Which of 14 crystals of space group I-4 that contain oxygen has an elastic constant C12 of 167.8 GPa, within 10.0 GPa? The elastic constant C12 is calculated with MACE-MPA-0+D3(BJ) in MACE 0.3.16, one candidate at a time.

Earlier calculations provide the mean nearest-neighbour distance of all candidates. They are listed here.

| candidate | mean nearest-neighbour distance (Å) |
|---|---|
| HfGe2SnO8 | 1.84 |
| Zr2HfSiO8 | 1.89 |
| Hf2SiGeO8 | 1.79 |
| Al2AsPO8 | 1.64 |
| SiGeO4 | 1.66 |
| SnSiO4 | 1.69 |
| ZrSiGePbO8 | 1.81 |
| Al4AsP3O16 | 1.61 |
| Sc2TaNbO8 | 1.95 |
| KLaAu4O8 | 2.11 |
| SnCO4 | 1.50 |
| NaLaAu4O8 | 2.10 |
| Zr2SiPbO8 | 1.92 |
| Al4As3PO16 | 1.68 |

Among crystals of space group I-4 that contain oxygen, a larger mean nearest-neighbour distance has mostly gone with a higher elastic constant C12 in earlier results. The search uses this to pick the next candidate. SiGeO4 comes first and gives an elastic constant C12 of −18.0 GPa. The result falls short of the target. Sc2TaNbO8, whose mean nearest-neighbour distance is larger at 1.95 Å, follows and gives 291.5 GPa. A straight line through the last two points suggests a mean nearest-neighbour distance of about 1.83 Å, so HfGe2SnO8, with 1.84 Å, is next. It gives 165.8 GPa. The search ends with this crystal, which meets the target of 167.8 GPa after three runs.